This entry records the search for the thickness of a film with (11-20) faces at which the mean nearest-neighbour distance of Y2Sc2Si3 (P-6m2) reaches 2.6384 Å, within 0.0010 Å. Each run is a PBEsol calculation performed in the unnamed plane-wave code. Calculations are available only at the following settings: 4.7, 7.1, 9.4 and 11.8 Å.

The first run, at 9.4 Å, gives 2.6356 Å.
This is below the target. Since a single run does not show which direction to take, a second run is made at 4.7 Å. It gives 2.6758 Å.
The target thus lies between the results at 4.7 Å and 9.4 Å, so the next run is made at 7.1 Å, between the two. It gives 2.6381 Å.
The deviation from the target is within the tolerance, and the search stops here.